Among 10 point defects in crystals that contain molybdenum, we look for one whose substitution energy comes to 1.87 eV, allowing 0.10 eV either way. We calculate the substitution energy with r2SCAN+rVV10 in VASP, one crystal at a time.

The following table gives one value per candidate: its change in volume per atom, as found in earlier calculations.

\begin{tabular}{lrrr}
\hline
candidate & crystal structure & defect & change in volume (\%) \\
\hline
MoTe2 & P6\_3/mmc & Ge-doped, cell of 24 atoms & 2.4 \\
TiMoTe2Se2 & P3m1 & As-doped, cell of 24 atoms & -0.8 \\
Mo4Te7Se & P3m1 & Sb-doped, cell of 36 atoms & -1.0 \\
Mo2TeSeS2 & P3m1 & N-doped, cell of 36 atoms & -1.1 \\
WMoTe4 & P-6m2 & Br-doped, cell of 24 atoms & -1.0 \\
WMoSi3Ge & P4mm & Sn-doped, cell of 24 atoms & 2.9 \\
WMoTeSe3 & Cm & Sb-doped, cell of 24 atoms & 0.8 \\
TiMoTe2S2 & P-6m2 & In-doped, cell of 24 atoms & 4.4 \\
Mo4Te5S3 & Cm & Se-doped, cell of 24 atoms & 0.8 \\
Mo4Te5Se3 & Pm & S-doped, cell of 24 atoms & -0.8 \\
\hline
\end{tabular}

Earlier calculations on point defects in crystals that contain molybdenum show a trend that guides our choice: crystals of this kind with a larger change in volume per atom mostly have a higher substitution energy. To begin, we calculate In-doped TiMoTe2S2 and obtain a substitution energy of 2.86 eV. The result is above the target. Moving to a smaller change in volume per atom leads to Sn-doped WMoSi3Ge, whose change in volume per atom is 2.9 %. The calculation gives 1.82 eV. This lies close enough to 1.87 eV, so the search ends with this crystal after two runs.